Goal: among 14 crystals of space group Cm that contain selenium, one with a minimum direct gap of 0.574 eV, within 0.050 eV. The minimum direct gap is calculated per candidate with r2SCAN in VASP 6.6.1. The crystal structures were relaxed with r2SCAN+D3(BJ) before these calculations. Each candidate's mean atomic mass is already available. The table lists it.

```
candidate    mean atomic mass (u)
Sn2SeS3                     68.76
Mo4Se5S3                    72.90
Mo3TeSe5                    90.03
W2Se3S                     106.11
Ga4TeSe3                    80.43
In6Se5S                     92.99
ScSb3Te2Se4                 98.13
W3MoTe4Se4                 122.81
ZrHfSe2S2                   81.96
WMoSe2S2                    83.64
GaSb3Te2Se4                100.61
Sb4Te3Se3                  110.68
Bi2Te2Se                   150.43
Sb4Te5Se                   120.40
```

Among crystals of space group Cm that contain selenium, a higher mean atomic mass has mostly gone with a smaller minimum direct gap in earlier results. The search uses this to choose candidates. First we calculate ZrHfSe2S2: the minimum direct gap is 0.940 eV. This is too high, so the next candidate has a higher mean atomic mass: ScSb3Te2Se4, with 98.13 u. It gives 1.001 eV. ScSb3Te2Se4 went the wrong way relative to the target. The mean atomic mass does not tell the whole story, so the search continues. We need a lower value and therefore a higher mean atomic mass. The next candidate, Sb4Te5Se (120.40 u), yields 0.263 eV. Drawing a straight line through the last two results gives a mean atomic mass of about 111.02 u for the target. Next, then, is Sb4Te3Se3 (110.68 u), with 0.239 eV. With Sb4Te3Se3 the result got worse, contrary to the rule of thumb. This shows that the mean atomic mass is only a rough guide. We continue. We need a higher value and therefore a lower mean atomic mass. The next candidate, GaSb3Te2Se4 (100.61 u), yields 0.578 eV. The result matches the target of 0.574 eV, so this is the crystal sought. The search ends after five runs.